### Matching a target mean nearest-neighbour distance among crystals that contain lead

The aim is to find, among 11 crystals that contain lead, one whose mean nearest-neighbour distance is 2.35 Å within 0.04 Å. Candidates are done one at a time, with PBEsol in the unnamed code. The candidates and their known mean atomic mass are as follows:

| candidate | structure | mean atomic mass (u) |
|---|---|---|
| SiGe4SnPb2 | I-4 | 106.46 |
| Ti2SiPbO8 | P3m1 | 38.25 |
| ZnPdRuPb | P4mm | 120.02 |
| Pb2TeSe | Pmmn | 155.24 |
| BaPb3O4 | I4mm | 102.87 |
| Rb2PbO2 | P2_12_12_1 | 82.03 |
| Ca2MgGe2Pb | I-4 | 76.15 |
| CdPbAs2 | I-42d | 117.36 |
| NaLi3PbO4 | P-1 | 35.00 |
| Pb2TeSe | P4/nmm | 155.24 |
| Tl2PbO3 | Cmcm | 110.66 |

In crystals that contain lead, mean atomic mass and mean nearest-neighbour distance mostly rise together, according to earlier results. So a higher mean atomic mass points to a larger mean nearest-neighbour distance. This guides the choice. The search starts with Ti2SiPbO8, whose mean nearest-neighbour distance is 1.74 Å. That is too low. The next candidate has a higher mean atomic mass. It is BaPb3O4, at 102.87 u, and it gives 2.34 Å. This crystal matches the target. The search ends after two runs.